Crystals of space group P4/mmm that contain tungsten: selection by formation energy

Calculations with r2SCAN in VASP 6.6.1 are made for one candidate at a time to find which of 15 crystals of space group P4/mmm that contain tungsten has a formation energy of -0.39 eV/atom to within 0.08 eV/atom.

The table below gives the mean atomic mass of every candidate, known in advance.

| candidate | mean atomic mass (u) |
|---|---|
| HfW | 181.2 |
| NiW | 121.3 |
| W3MoO12 | 52.5 |
| HfWC2 | 96.6 |
| Ta5W4Mo | 173.6 |
| Ti2TaRu4W | 108.1 |
| Ti2PtW | 118.7 |
| ReW3 | 184.4 |
| W2TeO9 | 53.3 |
| Zr2TaAlW4 | 140.7 |
| Ru3WSi2 | 90.5 |
| Nb4WMo5 | 103.5 |
| WMoSe6 | 94.2 |
| Ta4WMo5 | 138.7 |
| RbWN2F | 63.3 |

Among crystals of space group P4/mmm that contain tungsten, a higher mean atomic mass has mostly gone with a higher formation energy in earlier results, and the search uses this to choose the next candidate.

Starting with RbWN2F, the calculated formation energy is -0.89 eV/atom.

Since the result is below target, Ru3WSi2 is chosen for its higher mean atomic mass of 90.5 u. It gives -0.46 eV/atom.

This is the crystal that was looked for, and the search ends.